Search over biaxial strain in the (0001) plane for a target in-plane stress in Sb2Te (P-3m1)

This search looks for the biaxial strain in the (0001) plane that brings the in-plane stress of Sb2Te (P-3m1) to 0.37 GPa within 0.08 GPa. All runs use PBE+D3(BJ) in VASP. Runs are possible at -1, -0.5, +0.5 and +1 % only, so the answer has to be one of these settings.

At -1 %, the first run yields -0.75 GPa. The value so far is too low. Since more stretching needs more tensile stress, the next setting is +0.5 %, which gives 0.39 GPa. That result lies close enough to 0.37 GPa, so no further run is needed. Between the runs, an interpolation places the setting for exactly 0.37 GPa near +0.474 %.